### How the pressure controls the density of NaBiS2 (P4/mmm)

The task is to find the pressure at which NaBiS2 (P4/mmm) has a density of 5.63 g/cm³, to within 0.02 g/cm³, using calculations with PW91 in GPAW. Keep in mind that runs are available only at 0, 1, 2, 3 and 4 GPa, so the answer has to be one of these values.

The first calculation, at 2 GPa, yields 5.46 g/cm³.

Since the value is too low and pressure raises the density, there is no need to test settings on the other side. The next run, at 3 GPa, produces 5.54 g/cm³.

If we draw a straight line through the two most recent results, it meets the target near 4.1 GPa. We therefore run at 4 GPa, the closest setting we can use, and get 5.62 g/cm³.

The result is within the accepted tolerance, so we can stop.

The following table gathers the runs just described, keeping the order in which they were done.

\begin{tabular}{lr}
\hline
pressure (GPa) & density (g/cm³) \\
\hline
2 & 5.46 \\
3 & 5.54 \\
4 & 5.62 \\
\hline
\end{tabular}